Find, with PET-MAD-S 1.6 in UPET, the strain along [11-20] under uniaxial stress that gives Ge (P6_3/mmc) a transverse strain of 0.239 % within 0.020 %. Runs can be made at -1, -0.5, +0.5 and +1 % only.

First, at +0.5 %, the result is −0.084 %.

Because a crystal that is stretched in one direction usually shrinks across it, a value that is too low calls for −0.5 %. Result: 0.126 %.

The last two runs, joined by a straight line, point to about −1.04 %. At −1 %, the closest available, the result is 0.229 %.

The result is close enough to 0.239 %, so the search is complete after three runs.